CsLaNb2O7 (P4/mmm): finding the strain along [100] under uniaxial stress that gives the wanted effective hole mass

I looked for the strain along [100] under uniaxial stress that gives CsLaNb2O7 (P4/mmm) an effective hole mass of 1.591 mₑ, allowing 0.005 mₑ either way. The calculations use r2SCAN in VASP. The geometries come from an earlier relaxation with PBE. The available runs cover -2, -1, 0 and +1 % and nothing in between.

The run at -2 % comes out at 1.488 mₑ. My first run used a setting at one end of the available range, and the value came out too low. That left only the settings on one side. I ran 0 % next, and it gave 1.553 mₑ.

From a straight line through the last two runs I expect the target near +1.2 %, so I go to +1 %, the closest available. The result is 1.592 mₑ. So the answer is +1 %, where the value is 1.592 mₑ, close enough to 1.591 mₑ. I needed three runs.